Problem: find the pressure at which the lattice parameter b of Ta2Co3Mo3 (Amm2) reaches 5.181 Å within 0.003 Å. The lattice parameter b is calculated with PBE in VASP. Calculations are available only at the following settings: 0, 3, 6 and 9 GPa.

The search begins at 0 GPa, where the value obtained is 5.217 Å. The current result is too high, and pressure usually shortens the lattice parameters. The search therefore moves to 3 GPa. Result: 5.198 Å. From the last two runs a linear estimate gives about 5.7 GPa, so the next run is at 6 GPa, the nearest setting to it. It returns 5.180 Å. The result lies within the tolerance, so the search ends here.